Goal: find, among 10 crystals of space group R-3, a crystal whose Debye temperature is 384.5 K give or take 10.0 K. Method: MACE-MPA-0, code: MACE 0.3.16, one crystal per run.

Each candidate's mean atomic mass is known in advance and given below.

```
candidate,mean atomic mass (u)
SiSn3O8,42.7
AlGa8Ni6,62.5
Al3InO6,29.2
La2ZnSiO6,46.7
Ge,72.6
FeNi3S8,40.7
CaPbC2O6,36.7
Na2MgSi2O6,20.2
SiPbB2O6,35.3
La2AlBiO6,61.0
```

Earlier results tell us that for crystals of space group R-3, the Debye temperature is mostly lower when the mean atomic mass is higher. That guides the choice here.

1. The first candidate is Al3InO6. Its Debye temperature comes out as 703.9 K.
2. The result is above the target. We move to a higher mean atomic mass and pick Ge (72.6 u), which gives 282.7 K.
3. A straight line through the last two results puts the target at a mean atomic mass of about 62.1 u. Of the candidates left, AlGa8Ni6 comes nearest (62.5 u), and it gives 415.4 K.

This search ended without a match. Going by the results so far and the rule that guided the search, the crystal we want should have a mean atomic mass between 62.5 u and 72.6 u, but none of the candidates we have not yet tried falls in that range. The closest we came was AlGa8Ni6, at 415.4 K.